# Finding the thickness of a film with (001) faces that gives Li2O (Pnma) a chosen mean nearest-neighbour distance

Here we search for the thickness of a film with (001) faces that brings the mean nearest-neighbour distance of Li2O (Pnma) to 1.907 Å, to within 0.003 Å. Each trial is a calculation with PET-OMAD-S in UPET. Only 5.8, 8.7, 11.7 and 14.6 Å are available as settings for the runs, and any answer must be chosen from among them.

At 5.8 Å, the starting point of the search, the result is 1.854 Å.

Since the first run sat at the edge of the available settings and its value was too low, all remaining candidates lie on one side. Of these, 8.7 Å comes next, and it gives 1.884 Å.

Since the direction was right but the distance too small, the next run is at 11.7 Å, which yields 1.900 Å.

That step helped, though not enough. Going further, to 14.6 Å, we get 1.909 Å.

The result lies within the tolerance, which means the search is finished. Reaching 1.907 Å took four runs.

It helps to see the runs side by side, so the table that follows collects them in the order we ran them.

```
thickness (Å),mean nearest-neighbour distance (Å)
5.8,1.854
8.7,1.884
11.7,1.900
14.6,1.909
```